A survey of crystals of space group I-4m2 for a chosen band gap

The question here is which of 11 crystals of space group I-4m2 has a band gap of 5.259 eV, within 0.200 eV, with the band gap calculated for one candidate at a time at the TASK level in GPAW. Before these calculations, all structures were relaxed using r2SCAN.

The following table records the mean atomic mass, already known for every candidate.

| candidate | mean atomic mass (u) |
|---|---|
| Ga2InSb3 | 103.26 |
| Sc2GeTe2Se2 | 82.24 |
| Al2InSb3 | 89.01 |
| YNbSi2O8 | 30.50 |
| LaNbSi2O8 | 34.66 |
| ScNbSi2O8 | 26.84 |
| SiGeSn2O8 | 38.84 |
| NbAlSi2O8 | 25.34 |
| Hf2SiSnO8 | 52.65 |
| LuScAs2O8 | 41.48 |
| Zr2SiGeO8 | 34.26 |

The choice of candidates was guided by earlier results for crystals of space group I-4m2, in which a higher mean atomic mass is mostly accompanied by a smaller band gap. The first candidate is Zr2SiGeO8, whose band gap comes out as 5.965 eV. The value lies above the target, which points to a candidate whose mean atomic mass is higher. For LuScAs2O8, with 41.48 u, the result is 5.544 eV. Drawing a straight line through the two most recent results places the target at a mean atomic mass of roughly 46.37 u, which leads to Hf2SiSnO8 (52.65 u) and a result of 5.204 eV. As this result meets the target within the tolerance, this crystal is the one being looked for, and the search was complete after three runs.